# A target maximum zone-centre phonon frequency without LO shift among crystals of space group Cc

This section looks for a crystal among 10 crystals of space group Cc whose maximum zone-centre phonon frequency without LO shift is 821.3 cm⁻¹, give or take 10.0 cm⁻¹. Candidates are calculated one by one with PET-OMAD-S in UPET.

The table below summarizes what earlier calculations give for the volume per atom of each candidate.

```
candidate    volume per atom (Å³)
AlGa2P3                    20.231
In2S3                      25.476
Mg2VInO6                   11.893
Al2S3                      21.219
Ga2S3                      21.328
Sr2Hf2Pb2Bi                29.173
GaCuTeSe                   24.067
SiS2                       22.932
GaInS3                     23.792
Al2GaAs3                   22.859
```

The choice is guided by earlier results for crystals of space group Cc: those whose volume per atom is larger mostly have a maximum zone-centre phonon frequency without LO shift that is lower.

The first candidate is In2S3, with a maximum zone-centre phonon frequency without LO shift of 334.5 cm⁻¹. Too low, so a smaller volume per atom is called for. The next choice is AlGa2P3, at 20.231 Å³, and it yields 428.1 cm⁻¹. The last result is too low, which points to a crystal with a smaller volume per atom. For Mg2VInO6, with 11.893 Å³, we get 821.0 cm⁻¹. That settles it: this is the crystal the search set out to find.